In this example we want to find the biaxial strain in the (100) plane at which the mean nearest-neighbour distance of NaSbBr2Cl2 (Pm) comes to 2.7362 Å, within 0.0005 Å. We answer this with calculations using PBE+D3(BJ) in VASP. Only 0, +1, +2 and +3 % are available as settings for the runs, and any answer must be chosen from among them.

At 0 %, the starting point of the search, the result is 2.7252 Å.

Since the result so far is too low and since stretching a crystal usually moves its atoms apart, the sensible next step is +1 %. Running it gives 2.7288 Å.

Using a straight line through the last two points, we estimate that the target lies at about +3.1 %. The run at +3 %, the nearest available setting, yields 2.7359 Å.

The result lies within the tolerance, which means the search is finished. Reaching 2.7362 Å took three runs.

The following table sums up each run discussed so far, starting with the earliest.

```
strain (%)  mean nearest-neighbour distance (Å)
0                                        2.7252
1                                        2.7288
3                                        2.7359
```